At which biaxial strain in the (100) plane does the band gap of Cd3PbSe4 (Cm) come to 1.16 eV, within 0.02 eV? Calculations with PW91 in SIESTA answer the question. The calculations start from structures already relaxed with LDA. The data set contains runs at -2.4, -1.2, 0, +1.2 and +2.4 % only.

The search begins at −2.4 %, which gives 1.39 eV. A value that is too high at the outermost setting leaves only one direction open. The search therefore tries −1.2 % next and obtains 1.25 eV. Drawing a straight line through the last two results, we expect the target at about −0.4 %. The run at 0 %, the nearest option, yields 1.16 eV. With 1.16 eV at 0 %, the result lies within the tolerance, and the search ends after three runs.

The table below gives each run in the sequence in which it took place.

| strain (%) | band gap (eV) |
|---|---|
| −2.4 | 1.39 |
| −1.2 | 1.25 |
| 0 | 1.16 |